**Finding the strain along [110] under uniaxial stress that gives Si4Ge5Sn (I-4m2) a chosen transverse strain**

Which strain along [110] under uniaxial stress gives Si4Ge5Sn (I-4m2) a transverse strain of -0.318 %, within 0.030 %? We answer this with PET-MAD-S 1.6 calculations in UPET. Here the calculation accepts only a few settings, namely -1, -0.5, +0.5 and +1 %.

At -1 %, our first run yields 0.325 %.

So far the result is too high. We know that a crystal that is stretched in one direction usually shrinks across it. This points us to +0.5 %, and the run there gives -0.147 %.

We fit a straight line to the last two runs and read off about +1.04 %. The run at +1 %, nearest to that, gives -0.300 %.

We stop here: +1 % gives -0.300 %, close enough to -0.318 %, and the search takes three runs.

For reference, the table sets out all the runs so far, from first to last.

```
strain (%),transverse strain (%)
-1,0.325
0.5,-0.147
1,-0.300
```